## Crystals of four elements: selection of a candidate by effective electron mass

Among 11 crystals of four elements, one with an effective electron mass within 0.03 mₑ of 0.61 mₑ is sought. Calculations are performed with GLLB-SC in GPAW 26.7.0 for a single candidate at a time. The crystal structures used in these calculations had previously been relaxed with rev-vdW-DF2. The candidates and their band gap, as known from earlier calculations, are given in the table below.

| candidate | structure | band gap (eV) |
|---|---|---|
| Ge8Te3SeS4 | Cm | 0.804 |
| Ge2SbAsSe5 | P3m1 | 0.418 |
| GaB2PN2 | Cm | 1.840 |
| TiSn2SeS5 | P3m1 | 0.647 |
| ScGe2SbS5 | P3m1 | 1.240 |
| CdMoTeO6 | P-42_1m | 4.717 |
| Mo4Te4SeS3 | Pm | 0.838 |
| W3MoTe3Se5 | P3m1 | 0.801 |
| GeBi3SbSe7 | P3m1 | 0.622 |
| W2Mo2Te7Se | P3m1 | 0.810 |
| Sn4TeSeS2 | Pm | 0.731 |

The choice of candidates is guided by earlier results for crystals of four elements, in which a larger band gap mostly accompanies a larger effective electron mass. Starting with GaB2PN2, one obtains an effective electron mass of 0.75 mₑ. This is too high, so a crystal with a smaller band gap is taken next. The choice is ScGe2SbS5, with a band gap of 1.240 eV, and it gives 0.75 mₑ. As the result exceeds the target, the next candidate should have a smaller band gap. W2Mo2Te7Se, at 0.810 eV, is chosen and yields 0.58 mₑ. Accordingly, this is the crystal sought, and the search is concluded.